### Target minimum direct gap of Mg5Zn2O7 (C2/m): search over the biaxial strain in the (100) plane

The aim is to find the biaxial strain in the (100) plane at which the minimum direct gap of Mg5Zn2O7 (C2/m) reaches 2.707 eV within 0.010 eV. Each run uses PBE in GPAW. Only the settings -1.5, 0, +1.5 and +3 % are available for calculation.

A first calculation at +3 % gives 2.613 eV. A value that is too low at the end of the range leaves only one direction open. This was the case for the first run. The next run used 0 %. The calculation gave 2.796 eV.

From a straight line through the last two results, the target lies at about +1.5 %. The next run is at +1.5 % and gives 2.706 eV. This is within the tolerance. The search is complete.